For ZnSiN2 (P-6m2), the pressure is to be found at which the mean nearest-neighbour distance equals 1.8029 Å within 0.0005 Å. Runs are made with LDA in CP2K. Only the settings 0, 1.5, 3 and 6 GPa can be used for runs.

The search is begun at 0 GPa, where 1.8125 Å is found. Because pressure usually brings the atoms closer together, a value that is too high indicates on which side the search should continue. Accordingly, 3 GPa is tried next, and 1.8073 Å is obtained.

From a straight line through the two latest points, the target is expected at about 5.5 GPa. A run at 6 GPa, the nearest possible setting, gives 1.8026 Å. The result agrees with the target, 1.8029 Å, to within the tolerance. The search is therefore stopped.